Goal: a substitution energy of 1.4 eV, within 0.2 eV, among 11 germanium-doped crystals that contain carbon. Candidates are run singly with r2SCAN in the unnamed code.

Earlier calculations give the distance to the site's neighbours for each candidate:

```
candidate	crystal structure	defect	mean distance to neighbours (Å)
Zr2InC	P6_3/mmc	Ge-doped, cell of 32 atoms	3.2293
SiC	R3m	Ge-doped, cell of 70 atoms	1.9599
Sc4C3	I-43d	Ge-doped, cell of 28 atoms	2.5073
Ta2GaC	P6_3/mmc	Ge-doped, cell of 32 atoms	2.3903
CaC2	C2/m	Ge-doped, cell of 72 atoms	1.7382
Ti10Ga6C	P-31m	Ge-doped, cell of 51 atoms	2.8333
MgCN2	R-3m	Ge-doped, cell of 64 atoms	1.7457
CdCN2	R-3m	Ge-doped, cell of 64 atoms	1.6728
Ca3TiBi2C	P-6m2	Ge-doped, cell of 28 atoms	3.4379
Si5C	I-4m2	Ge-doped, cell of 54 atoms	2.3165
Nb2WSi3C6	P3m1	Ge-doped, cell of 48 atoms	2.1970
```

In earlier results for germanium-doped crystals that contain carbon, the distance to the site's neighbours and the substitution energy mostly move in opposite directions. A candidate with a larger distance to the site's neighbours is therefore expected to have a lower substitution energy.

The search starts with Ge-doped Ca3TiBi2C: substitution energy is 0.5 eV.

The result is below target. Next is Ge-doped Zr2InC, with a smaller distance to the site's neighbours of 3.2293 Å, giving -0.1 eV.

The rule of thumb fails for Ge-doped Zr2InC: its result is further from the target. Factors besides distance to the site's neighbours play a part. Ge-doped Ti10Ga6C follows, chosen for its smaller distance to the site's neighbours of 2.8333 Å. Result: -0.7 eV.

For Ge-doped Ti10Ga6C, the result departs from the target despite its distance to the site's neighbours. The search goes on. To raise the value, Ge-doped Si5C (distance to the site's neighbours 2.3165 Å, so smaller) is tried: 0.2 eV.

The value is too low. Ge-doped SiC, whose distance to the site's neighbours is smaller at 1.9599 Å, gives 1.4 eV.

The result lies within the tolerance, so the search stops at this crystal.